This protocol describes a search through 11 crystals that contain carbon for a minimum direct gap of 4.0 eV, within 0.1 eV. The candidates are calculated one by one with GPAW at the r2SCAN level.

The following table gives the known mean atomic mass of the candidates.

| candidate | structure | mean atomic mass (u) |
|---|---|---|
| Hf3Si5C8 | P-4 | 48.2 |
| CdAgHCO3 | P-6m2 | 40.2 |
| CaH2CClO3 | C2/m | 17.2 |
| NaCO2 | P2_1/c | 16.7 |
| Mg4CBr4 | I4/mmm | 47.6 |
| ScH3C3O6 | R3m | 13.8 |
| ZrSi2C3 | P3m1 | 30.6 |
| Rb2PtC2 | P-3m1 | 78.0 |
| AgCNO | R3m | 37.5 |
| Si4SnC5 | Imm2 | 29.1 |
| Si7C | I-42m | 26.1 |

To guide the choice, we rely on a trend seen in earlier results for crystals that contain carbon: where the mean atomic mass is higher, the minimum direct gap is mostly smaller.

We start with Si7C and obtain a minimum direct gap of 0.6 eV.

We are below the target and go to a lower mean atomic mass: the calculation for ScH3C3O6, with a mean atomic mass of 13.8 u, yields 4.0 eV.

That meets the target of 4.0 eV, so the search stops with this crystal.